Tuning the density of Ga5AsP4 (Cm) through the share of P replaced by N

The aim of this part of the work was to locate the share of P replaced by N for which the density of Ga5AsP4 (Cm) equals 4.917 g/cm³ within a tolerance of 0.080 g/cm³. The calculations were carried out with PBE in VASP. Since runs are possible only at 0, 25, 50, 75 and 100 %, the answer is restricted to these values.

At 75 %, the initial run gives 5.372 g/cm³. Being too high, this result called for a second run to establish the direction of change. At 50 %, we obtain 4.956 g/cm³. This value lies within the tolerance, so the search was complete after two runs.